Calculations with PBE in VASP 6.6.1 are used to find at which biaxial strain in the (0001) plane the Fermi velocity of CoRh (R-3m) comes to 3.33 ×10⁵ m/s, within 0.01 ×10⁵ m/s. The available settings are -3, -1.5, 0, +1.5 and +3 %. No other settings can be run.

The first run, at −3 %, gives 3.56 ×10⁵ m/s.

The starting setting was at the edge of the range, and its value is too high. So the search can only move one way. Next is −1.5 %, with a result of 3.52 ×10⁵ m/s.

We go further in the same direction, to +1.5 %. The result is 3.40 ×10⁵ m/s.

From a straight line through the last two points, the target lies at about +3.2 %. The run at +3 % gives 3.33 ×10⁵ m/s.

This value is within the tolerance of the target. The search took four runs in total.